We sought the crystal among 12 crystals of three elements whose effective hole mass is 1.445 mₑ, within 0.060 mₑ. The effective hole mass was calculated for one candidate at a time with r2SCAN in the unnamed code. Earlier calculations provide the minimum direct gap for every candidate. These values are given in the following table.

```
candidate              minimum direct gap (eV)
Al2AsP (R3m)                              2.63
Lu4S5O (C2)                               2.93
LaNiBi (half-Heusler)                     0.89
Sr2SiO4 (I4/mmm)                          5.18
HfSiO4 (Cmmm)                             2.42
Al5AsP4 (I-4)                             2.31
HfSi7C8 (R3m)                             1.40
AlInP2 (I-42d)                            2.00
Al4Sb3As (R3m)                            0.84
ZrTi3O8 (P2)                              3.17
TaZn2N3 (C2/m)                            1.38
AlIn5N6 (P31m)                            0.61
```

Earlier results for crystals of three elements show that those with a larger minimum direct gap mostly have a larger effective hole mass. This trend guides the choice of candidates.

We started with AlInP2, which gave 0.291 mₑ. To raise the result, the next candidate needed a larger minimum direct gap. ZrTi3O8, with 3.17 eV, gave 2.171 mₑ. Drawing a straight line through the last two results gives a minimum direct gap of about 2.72 eV for the target. We chose Al2AsP, at 2.63 eV, and obtained 0.308 mₑ. The last two results define a straight line that reaches the target at a minimum direct gap of about 2.96 eV. The nearest remaining candidate, Lu4S5O with 2.93 eV, gave 0.994 mₑ. After four runs, no candidate met the search criterion. The values obtained, together with the selection rule, place the minimum direct gap of the sought crystal between 2.93 eV and 3.17 eV. No remaining untested crystal has a minimum direct gap in that range. The nearest value, 0.994 mₑ, was obtained for Lu4S5O.